The question here is which of 9 elemental crystals has a Fermi velocity of 2.40 ×10⁵ m/s, within 0.20 ×10⁵ m/s, with the Fermi velocity calculated for one candidate at a time at the r2SCAN+rVV10 level in the unnamed plane-wave code. As a starting point, the volume per atom of every candidate is available from earlier calculations, and these values are given in the following table.

\begin{tabular}{lrr}
\hline
candidate & structure & volume per atom (Å³) \\
\hline
Ir & fcc & 14.093 \\
Rh & fcc & 13.588 \\
Rh & hcp & 13.633 \\
Cu & fcc & 11.296 \\
Ru & fcc & 13.446 \\
Pt & hcp & 15.220 \\
Pd & fcc & 14.722 \\
Ti & P6/mmm & 16.875 \\
Pd & P6\_3/mmc & 14.739 \\
\hline
\end{tabular}

Among elemental crystals, earlier results indicate that a larger volume per atom mostly goes together with a lower Fermi velocity, which served as a guide in selecting the next candidate.

The search starts with Rh (fcc), for which the calculation gives 6.44 ×10⁵ m/s. The value lies above the target, which points to a candidate whose volume per atom is larger. For Pt, with 15.220 Å³, the result is 4.27 ×10⁵ m/s. Joining the last two results by a straight line suggests a volume per atom near 16.626 Å³. The nearest remaining candidate is Ti, with 16.875 Å³, for which the result is 2.27 ×10⁵ m/s. The crystal thus satisfies the requirement, and the search concluded after three runs.